Task: find the pressure at which Si2N2O (Cmc2_1) has a minimum direct gap of 5.08 eV ± 0.06 eV, using PBEsol in Quantum ESPRESSO. No setting other than 0, 4, 8 and 16 GPa can be run.

We start at 0 GPa and obtain 4.95 eV.

With the starting setting at one end of the range giving too low a value, all remaining candidates lie on one side. Running 4 GPa gives 5.24 eV. Neither 0 GPa nor 4 GPa, two neighbouring settings, gives a result within the tolerance, although 5.08 eV lies between their results. 0 GPa comes closest with 4.95 eV. The interpolated setting is about 1.8 GPa.